The volume per atom of crystals that contain barium: a search for a target value

Our question: which of 14 crystals that contain barium has a volume per atom of 15.3 Å³, within 0.6 Å³? We calculate the volume per atom for one candidate at a time, with PBEsol in VASP 6.6.1.

Below is the known mean atomic mass of each candidate.

| candidate | mean atomic mass (u) |
|---|---|
| BaMnTeS (Pmm2) | 88.0 |
| BaSrAl8 (P4/nmm) | 44.1 |
| Ba5In4Te4S7 (Imm2) | 94.0 |
| BaSrSn2O4 (P2_1) | 65.8 |
| BaPtSi (P2_13) | 120.2 |
| Ba2LaTlCu2O7 (Pmm2) | 65.9 |
| BaGe3SnO9 (P-6c2) | 44.1 |
| BaHfAg2O4 (C2/m) | 74.4 |
| BaSc2FeO6 (R-3) | 37.9 |
| BaSr2PbO (P4/mmm) | 107.2 |
| Ba3WO6 (Fm-3m) | 69.2 |
| BaZrFe2O6 (R3) | 43.6 |
| BaCaSnO4 (Cmc2_1) | 51.4 |
| BaSc2ZrO6 (R32) | 41.4 |

For crystals that contain barium, past results show a trend. When the mean atomic mass is higher, the volume per atom is mostly larger as well. We let this guide the search.

We begin with BaHfAg2O4. Its calculated volume per atom is 17.6 Å³.

Above the target, so the next candidate should have a lower mean atomic mass. BaSrSn2O4, at 65.8 u, gives 18.4 Å³.

The value for BaSrSn2O4 went the wrong way. A rule of thumb is only a tendency. Clearly the mean atomic mass is not the whole story. We keep searching. Since the value exceeds the target, the next candidate should have a lower mean atomic mass. This is BaCaSnO4, at 51.4 u, which yields 15.0 Å³.

That is our crystal. In total we made three runs.